# Tuning the mean nearest-neighbour distance of LiAlO2 (R-3m) through the biaxial strain in the (11-20) plane

I ask at which biaxial strain in the (11-20) plane the mean nearest-neighbour distance of LiAlO2 (R-3m) reaches 1.9713 Å, within 0.0007 Å, and answer this with PBEsol calculations in CP2K. Calculations were feasible at -0.5, 0, +0.5 and +1 % and at no other setting.

A first calculation at 0 % results in 1.9686 Å. At this point my result was too low. It is known that stretching a crystal usually moves its atoms apart, so the next setting I chose was +1 %, and it yielded 1.9734 Å. A linear estimate from the last two points gives about +0.56 %. I therefore run at +0.5 %, the nearest available setting, and get 1.9710 Å. This matches the target of 1.9713 Å within the tolerance, so I stopped the search after three runs.